Locating the pressure at which Al3InN4 (P3m1) reaches a target minimum direct gap

The aim is to find the pressure that brings the minimum direct gap of Al3InN4 (P3m1) to 2.651 eV, within 0.008 eV. We answer this with GLLB-SC in GPAW. All calculations use structures that we first relax with PBEsol. The available settings are limited to 0, 5, 10 and 15 GPa.

At 10 GPa, the first calculation yields 2.768 eV. Since one run alone does not reveal the direction and the value is too high, we try 5 GPa next and obtain 2.715 eV. A straight line through the last two runs reaches the target at about -1.0 GPa. The nearest available setting is 0 GPa, which gives 2.652 eV. We reach the target at 0 GPa with 2.652 eV, using three runs altogether.